Calculations with SevenNet-0 in SevenNet are used to determine the strain along [110] under uniaxial stress at which AlSb (zinc blende) has a volume per atom of 30.06 Å³, within 0.03 Å³. Because the runs were restricted to -3, -1.5, 0, +1.5 and +3 %, intermediate settings are not considered here.

The first run, at 0 %, gives 30.24 Å³. Given that stretching a crystal usually gives it more volume, and that the present value is too high, the setting −3 % follows. Its result is 29.92 Å³. According to a linear estimate from the last two runs, the target lies at about −1.7 %. A run at the nearest available setting, −1.5 %, gives 30.08 Å³. Since the target of 30.06 Å³ is met within the tolerance, the search stops here.